Crystals that contain oxygen: selecting by mean nearest-neighbour distance

Which of these 13 crystals that contain oxygen has a mean nearest-neighbour distance of 2.19 Å, within 0.01 Å? Each candidate is calculated in turn, with PBEsol in VASP 6.6.1.

The mean atomic mass is known for all of them. It is listed below.

| candidate | structure | mean atomic mass (u) |
|---|---|---|
| Sr2Mn2O5 | Pbam | 40.57 |
| Sr6GeSnO2 | Pmma | 74.91 |
| Ca2ZrSnO6 | R3m | 38.61 |
| ScAl4GaIn2O12 | P1 | 32.21 |
| BaTaPO2 | P4/mmm | 76.25 |
| SrHf2SnO6 | P4/mmm | 65.93 |
| Zn2HgO3 | R3 | 63.22 |
| ZrHfO4 | P2_1/c | 55.62 |
| MgZn2Cd2O5 | Cm | 45.99 |
| AlCoO3 | cubic perovskite | 26.78 |
| Hf2GaAgO6 | P4/mmm | 63.06 |
| ZrHfPb2O6 | Pm | 78.01 |
| BaSrZr2O6 | Imm2 | 50.34 |

The choice rests on earlier results for crystals that contain oxygen. In these, the mean atomic mass and the mean nearest-neighbour distance mostly rise together.

The first candidate is Sr2Mn2O5. Its mean nearest-neighbour distance comes out at 2.05 Å. Too low. Next comes a crystal with a higher mean atomic mass, BaSrZr2O6 (50.34 u). Result: 2.19 Å. That is close enough to 2.19 Å. This crystal is the answer.